Using Quantum ESPRESSO 7.5 at the PBEsol level, we search for the pressure that brings the lattice parameter a of SrZrAl2O6 (R32) to 5.14 Å within 0.01 Å. The accessible settings are limited to 0, 4, 8, 12 and 16 GPa.

We start at 0 GPa and obtain 5.25 Å. At this stage the result is too high. It is known that pressure usually shortens the lattice parameters. The search therefore moves to 4 GPa, which yields 5.22 Å. From a straight line through the two latest results, the target lies near 14.7 GPa. We use 16 GPa, the closest setting, and obtain 5.14 Å. This lies within the tolerance of the target, so the search ends after three runs.

In order of execution, the calculations discussed above are as follows.

```
pressure (GPa)	a (Å)
0	5.25
4	5.22
16	5.14
```